Here we look for a biaxial strain in the (001) plane that brings the strain normal to the plane of Pd5PtGe3 (Amm2) to -2.0 %. The tolerance is 0.4 %. The runs use PET-OMAD-S in UPET 0.3.1. Keep the available settings in mind. They are -3, -1.5, +1.5 and +3 %, and nothing in between.

Our first setting is +3 %. It gives -3.8 %. The last value was too low. Since a crystal that is stretched in a plane usually gets thinner across it, the right move is toward -1.5 %. The result there is 2.2 %. The linear estimate from the last two runs is about +1.7 %. The nearest setting is +1.5 %. There we get -1.9 %. Good, that is within the tolerance. No more runs are needed.